Target: mean nearest-neighbour distance of MoSe2 (single layer) equal to 2.549 Å, tolerance 0.001 Å. Variable: biaxial strain in its plane. Method: CHGNet 0.3.0. Program: the chgnet package. Runs are available only at the following settings: -1, -0.5, 0, +0.5 and +1 %.

The first run is made at 0 % and gives 2.545 Å. As stretching a crystal usually moves its atoms apart, a value that is too low indicates on which side to continue. The next run uses +1 % and yields 2.553 Å. A straight line through the two most recent results crosses the target at approximately +0.50 %. Calculated at +0.5 %: 2.549 Å. This meets the target within the tolerance, which concludes the search.